Task: determine the strain along [11-20] under uniaxial stress for which the volume per atom of Mg (hcp) equals 22.821 Å³ to within 0.010 Å³, using MACE-MPA-0 calculations in MACE. The runs are restricted to 0, +0.75, +1.5 and +2.25 %, and no other settings are available.

At 0 % the result is 22.755 Å³. So far the result is too low, and stretching a crystal usually gives it more volume. This points to +1.5 %, where we obtain 22.893 Å³. Linearly, the target would lie at about +0.72 %. The closest setting available is +0.75 %. It gives 22.826 Å³. This falls within the tolerance, which ends the search.